Sought: the biaxial strain in the (001) plane that brings the density of states near the Fermi level of Mo2B (I4/mcm) to 0.687 states/eV per atom, within 0.004 states/eV per atom. Each run uses r2SCAN in GPAW 26.7.0. The available settings are -2, -1, 0, +1 and +2 %. No other setting can be run.

Starting at 0 %, the result is 0.660 states/eV per atom. That lies below the target. To find the direction, a second run is made at +2 %, and it gives 0.715 states/eV per atom. A straight line through the last two runs reaches the target at about +1.0 %. The nearest available setting, +1 %, gives 0.686 states/eV per atom. This is within the tolerance. The search is complete after three runs.

The following table gathers these runs in the order in which they were made.

| strain (%) | DOS within 0.2 eV of the Fermi level (states/eV per atom) |
|---|---|
| 0 | 0.660 |
| 2 | 0.715 |
| 1 | 0.686 |